Finding the number of layers that gives SnSe2 (CdI2 type) the ionisation energy I want

To find the number of layers at which SnSe2 (CdI2 type) has an ionisation energy of 6.10 eV (within 0.01 eV), I ran a series of LDA calculations with SIESTA. The crystal structures were relaxed beforehand with PBE+D3(BJ). The choice is restricted to 1, 2, 3 and 5 layers, since those are the only settings at which runs can be made.

The first run, at 5 layers, gives 6.01 eV. The first run used the setting at the very end of the range, and its result was too low, so the search continued with the settings on the only side left, beginning with 2 layers. It gave 6.16 eV. With the target bracketed by 2 layers and 5 layers, a run at 3 layers between them comes out at 6.10 eV. That falls within the tolerance, so no further runs are needed.